Among 12 crystals of space group Imm2 that contain phosphorus, I searched for one whose band gap is 1.197 eV to within 0.050 eV. Each candidate was calculated separately with LDA in GPAW. For each candidate, the mean nearest-neighbour distance from earlier calculations is as follows.

| candidate | mean nearest-neighbour distance (Å) |
|---|---|
| In3AsP2 | 2.5307 |
| Al2GaAsP2 | 2.3720 |
| Al3SbAsP | 2.4475 |
| In3As2P | 2.5509 |
| Ga5As4P | 2.4053 |
| Al3AsP2 | 2.3664 |
| In3Sb2P | 2.6127 |
| Ga2InP3 | 2.3763 |
| Al2InAsP2 | 2.4047 |
| Ga3AsP2 | 2.3651 |
| BaSrLi2P2 | 2.7378 |
| Al2GaP3 | 2.3522 |

For crystals of space group Imm2 that contain phosphorus, earlier results show that a larger mean nearest-neighbour distance mostly goes with a smaller band gap, and I choose the next candidate on that basis. I started with In3As2P and obtained 0.000 eV. Since the value falls short of the target, I took Al2GaP3, whose mean nearest-neighbour distance is smaller at 2.3522 Å. The result was 1.441 eV. Linear estimate: mean nearest-neighbour distance of about 2.3858 Å. Nearest remaining candidate: Ga2InP3, 2.3763 Å. Result: 1.219 eV. With this result inside the tolerance, I have found the crystal, after three runs.